Choosing the biaxial strain in the (001) plane for a set volume per atom in MgAl3 (Cmmm)

This search looks for the biaxial strain in the (001) plane that gives MgAl3 (Cmmm) a volume per atom of 16.68 Å³ ± 0.05 Å³. The runs are made with r2SCAN in VASP 6.6.1. The available settings are limited to -3, -1.5, 0, +1.5 and +3 %.

A first calculation at 0 % yields 17.30 Å³. So far the value is too high. It is known that stretching a crystal usually gives it more volume. This points to -1.5 % as the next setting. The result is 16.97 Å³.

By a straight line through the last two results, the target lies at about -2.8 %. The nearest setting available is -3 %. There the result is 16.69 Å³. This is within the tolerance. The search ends.